We looked among 10 crystals of space group I4/mmm for one whose maximum zone-centre phonon frequency without LO shift came to 100 cm⁻¹, within 6 cm⁻¹, calculating one candidate after another with PET-OMat-S in UPET. Earlier calculations had already given the mean nearest-neighbour distance of each candidate, as listed below.

| candidate | mean nearest-neighbour distance (Å) |
|---|---|
| YPt2Sb2 | 2.81 |
| NiRu2Si6 | 2.41 |
| Fe2NiO3 | 2.14 |
| TiAl2W | 2.75 |
| Sn3TeSe2 | 3.02 |
| Al4Co2AgRu | 2.50 |
| Li2PdI6 | 2.96 |
| Nb7Ru | 2.83 |
| PtRu4 | 2.63 |
| ThRu2Ge2 | 2.63 |

Among crystals of space group I4/mmm, a larger mean nearest-neighbour distance had mostly gone together with a lower maximum zone-centre phonon frequency without LO shift in earlier results. The search made use of this.

First came NiRu2Si6, and its maximum zone-centre phonon frequency without LO shift turned out to be 335 cm⁻¹. Since the value was above the target, Sn3TeSe2 was tried next, with a larger mean nearest-neighbour distance of 3.02 Å. The result was 102 cm⁻¹. This crystal met the target, and the search ended there.